**Films with (110) faces with a specified ionisation energy**

Problem: which of 14 films with (110) faces has an ionisation energy of 5.101 eV within 0.100 eV? The ionisation energy is calculated one candidate at a time with HSE06 in VASP. Crystal structures were relaxed beforehand with PBEsol.

Values of band gap for the candidates, from earlier calculations:

| candidate | crystal structure | film | band gap (eV) |
|---|---|---|---|
| SiGe(110) | zinc blende | 9.8 Å, H-capped | 1.726 |
| GaAgSe2(110) | I-42d | 8.4 Å | 2.378 |
| Ba2YNbO6(110) | – | 9 Å, O at the surface | 3.553 |
| CdO(110) | zinc blende | 7.2 Å | 1.755 |
| AlN(110) | rock salt | 21.5 Å | 2.419 |
| Pb4TeSe2S(110) | P4mm | 6.1 Å | 1.625 |
| KTi2AlO6(110) | Amm2 | 6.4 Å | 1.532 |
| PbCl2(110) | fluorite | 4.9 Å | 4.629 |
| Be5Sn5Sb6P4(110) | – | 11 Å, P at the surface | 0.485 |
| GaCuTe2(110) | I-42d | 4.2 Å | 2.038 |
| BP(110) | zinc blende | 12.8 Å | 1.195 |
| SiC(110) | zinc blende | 10.8 Å, H-capped | 2.746 |
| ZnSe(110) | zinc blende | 12.0 Å | 2.888 |
| KF(110) | – | 11 Å, K at the surface | 6.221 |

Among films with (110) faces, a larger band gap has in earlier results mostly gone with a higher ionisation energy. The choice of candidates follows this rule.

The first candidate is PbCl2(110), with an ionisation energy of 7.539 eV. The value is above the target, which calls for a smaller band gap. Be5Sn5Sb6P4(110), at 0.485 eV, gives 5.080 eV. The tolerance is met, and this crystal is the one looked for. The search took two runs.